**Dependence of the volume per atom of LaYSc2O6 (P-6m2) on strain along [1-100] under uniaxial stress**

Calculations with PBE in VASP are used to find the strain along [1-100] under uniaxial stress at which LaYSc2O6 (P-6m2) has a volume per atom of 14.57 Å³, within 0.01 Å³. No settings other than 0, +1, +2 and +3 % can be used for runs.

At +3 %, a value of 14.65 Å³ is obtained in the first run. The value obtained so far is too high. Since stretching a crystal usually gives it more volume, +1 % was run next, and 14.56 Å³ was obtained. The target of 14.57 Å³ is thereby met within the tolerance. No further runs are needed. Interpolation between the runs places exactly 14.57 Å³ at about +1.22 %.